Using PET-OMat-S in UPET 0.3.1, we searched for the strain along [0001] under uniaxial stress giving a volume per atom of 16.407 Å³ for SnC (P6_3mc), to within 0.020 Å³. Runs were possible only at -1.6, -0.8, 0, +0.8 and +1.6 %.

The first run, at -1.6 %, gave 16.212 Å³. -0.8 % came next and gave 16.303 Å³. It was chosen because the value had been too low and stretching a crystal usually gives it more volume.

A linear estimate from the last two runs put the target near +0.11 %, so we ran at 0 %, the closest setting available. It gave 16.398 Å³. The value was within the tolerance, which ended the search.

The table below lists all runs described above, in the order in which they were made.

| strain (%) | volume per atom (Å³) |
|---|---|
| -1.6 | 16.212 |
| -0.8 | 16.303 |
| 0 | 16.398 |